Calculations with r2SCAN in GPAW tell us at which thickness of a film with (110) faces the band gap of InAs (zinc blende) equals 1.86 eV within 0.06 eV. The available runs use 4.3, 8.6, 12.9 and 17.2 Å, and nothing lies in between.

A first run at 8.6 Å returns 1.15 eV. The value is too low, but one run cannot tell us the direction. So we try 12.9 Å and obtain 0.87 eV. The direction is wrong, so we switch sides and calculate at 4.3 Å. The result is 1.85 eV. This lies within the tolerance, so the search stops after three runs.